Search over the thickness of a film with (11-20) faces for MgCdSeS (P3m1), target minimum direct gap 3.738 eV, tolerance 0.020 eV. Method PBE0@PBE, program GPAW. The structures used here were first relaxed with r2SCAN. Only the following settings are open for runs: 6.2, 8.3, 10.4 and 12.5 Å.

Starting at 10.4 Å, the result is 3.543 eV.

Too low. One run does not show which way to go, so a second run at 8.3 Å: 3.740 eV.

That meets the target 3.738 eV within tolerance. Search stopped after two runs.